Using PBEsol in VASP, we look for the strain along [1-100] under uniaxial stress that brings the density of V2Cu3Sb4 (P6_3/mmc) to 8.044 g/cm³, with a tolerance of 0.004 g/cm³. The available settings are limited to -2.25, -1.5, -0.75 and 0 %.

The first run, at 0 %, gives 8.018 g/cm³. Our current value is too low, and stretching a crystal usually lowers its density. The search therefore moves to -0.75 %, which gives 8.045 g/cm³. The result falls within the tolerance, so the search is finished after two runs. If we interpolate between the runs, the value would be exactly 8.044 g/cm³ at roughly -0.722 %.